RbSbF6 (R-3): finding the biaxial strain in the (10-10) plane that gives the wanted in-plane stress

To find the biaxial strain in the (10-10) plane at which the in-plane stress of RbSbF6 (R-3) comes to 0.651 GPa (within 0.070 GPa), I ran PBEsol calculations in VASP 6.6.1. Settings other than -2.4, -1.2, +1.2 and +2.4 % could not be run, so only those values are covered.

At −2.4 %, the first calculation comes out at −0.861 GPa. The value so far is too low. Since more stretching needs more tensile stress, the next setting to try is +1.2 %, which gave 0.343 GPa. Based on a straight line through the previous two runs, about +2.1 % should do it. Running at +2.4 %, the nearest option, gives 0.608 GPa. That matches 0.651 GPa within tolerance, so the search is done.